Problem: which of 13 chlorine-doped crystals has a change in volume per atom of 3.4 % within 0.3 %? The change in volume per atom is calculated one candidate at a time with PBEsol in the unnamed code. Earlier calculations give the following values of distance to the site's neighbours for the candidates.

| candidate | crystal structure | defect | mean distance to neighbours (Å) |
|---|---|---|---|
| GdTaO4 | C2/c | Cl-doped, cell of 24 atoms | 2.4282 |
| Th2SbIO2 | P4mm | Cl-doped, cell of 24 atoms | 3.3436 |
| Mg2Zn2BeS5 | R3m | Cl-doped, cell of 40 atoms | 2.4538 |
| GeO2 | P4_2/mnm | Cl-doped, cell of 24 atoms | 2.2837 |
| CdTe | P3_121 | Cl-doped, cell of 24 atoms | 2.8603 |
| Sr2RuO4 | I4/mmm | Cl-doped, cell of 35 atoms | 2.3965 |
| MgTe | R3m | Cl-doped, cell of 24 atoms | 2.6695 |
| MgCr2O4 | I4_1/amd | Cl-doped, cell of 28 atoms | 2.3664 |
| NbAlO4 | Pbcn | Cl-doped, cell of 48 atoms | 2.3574 |
| SiC | zinc blende | Cl-doped, cell of 54 atoms | 2.3359 |
| ReWO6 | Pmma | Cl-doped, cell of 32 atoms | 2.4160 |
| La2O3 | P-3m1 | Cl-doped, cell of 30 atoms | 2.7176 |
| SrTiO3 | P4/mmm | Cl-doped, +1.5% biaxial strain in the (001) plane, cell of 30 atoms | 2.3502 |

For chlorine-doped crystals, earlier results indicate that the change in volume per atom is mostly smaller where the distance to the site's neighbours is larger. The search uses this as a guide. The first run, on Cl-doped Th2SbIO2, yields −1.7 %. The value is below the target, which calls for a smaller distance to the site's neighbours. Cl-doped CdTe, at 2.8603 Å, gives −0.2 %. The result falls short of the target. The next candidate has a smaller distance to the site's neighbours: Cl-doped Mg2Zn2BeS5 (2.4538 Å), giving 1.0 %. Since the value lies below the target, Cl-doped GeO2 is chosen for its smaller distance to the site's neighbours of 2.2837 Å. It yields 8.5 %. From a straight line through the two latest results, the distance to the site's neighbours sought is about 2.3994 Å, so Cl-doped Sr2RuO4, whose distance to the site's neighbours of 2.3965 Å is nearest among those remaining, is calculated next. It gives 3.0 %. A linear estimate gives about 2.3883 Å for the distance to the site's neighbours required. Among the candidates not yet calculated, Cl-doped MgCr2O4 is closest at 2.3664 Å. Its result is 3.6 %. This is the crystal sought. The search is complete after six runs.